The aim is to find, among 14 crystals that contain aluminium, a crystal with a minimum direct gap of 1.928 eV, allowing 0.200 eV. Calculations with PBE in VASP 6.6.1 are done for one candidate after another.

For every candidate, the mean atomic mass is known in advance and is given in the following table.

| candidate | mean atomic mass (u) |
|---|---|
| Al2Se3 (C2/m) | 58 |
| ScAl2N3 (Cm) | 23 |
| Al3Ga2BP6 (P3m1) | 35 |
| Al3As2P (I-4m2) | 44 |
| AlIn2BN4 (Pm) | 40 |
| Zn3AlInO6 (R3m) | 39 |
| AlGa3InN5 (R3m) | 42 |
| Al4InSb5 (Imm2) | 83 |
| Sc2Al2GaN5 (C2/m) | 28 |
| Al3In4P7 (R3m) | 54 |
| AlGaBN3 (C222_1) | 25 |
| CsAlSiO4 (P6_3) | 36 |
| GaAl3N4 (Cm) | 26 |
| Al2O3 (R-3c) | 20 |

For crystals that contain aluminium, earlier results indicate that the minimum direct gap is mostly smaller where the mean atomic mass is higher. This relation helps in choosing which candidate to try.

A first calculation on Al2O3 yields 5.853 eV. Since the value is too high, we move to a crystal with a higher mean atomic mass, namely Al2Se3 at 58 u. Its result is 0.766 eV. This is too low, so a crystal with a lower mean atomic mass is chosen next: Al3As2P, with a mean atomic mass of 44 u. It gives 1.840 eV. Since this result falls within the tolerance, this is the crystal that was sought, found after three runs.